Finding the uniaxial strain along x that gives Ga2O3 (corundum) the wanted volume per atom

We're searching for the uniaxial strain along x that gives Ga2O3 (corundum) a volume per atom of 9.19 Å³, plus or minus 0.01 Å³, by running LDA in the unnamed code at several settings. We can only run the calculation at a fixed set of settings, namely -3, -2.25, -1.5, -0.75 and 0 %.

The first run, at 0 %, gives 9.41 Å³. The current value is too high. It is known that stretching a crystal usually gives it more volume. Following that, the next setting is -1.5 %, with a result of 9.27 Å³. A straight line through the last two results hits the target at roughly -2.36 %. The nearest setting to that is -2.25 %, which gives 9.20 Å³. So the result falls within the tolerance, and the search is finished after three runs.

Putting it all together, this table shows each run in the sequence we did them.

| strain (%) | volume per atom (Å³) |
|---|---|
| 0 | 9.41 |
| -1.5 | 9.27 |
| -2.25 | 9.20 |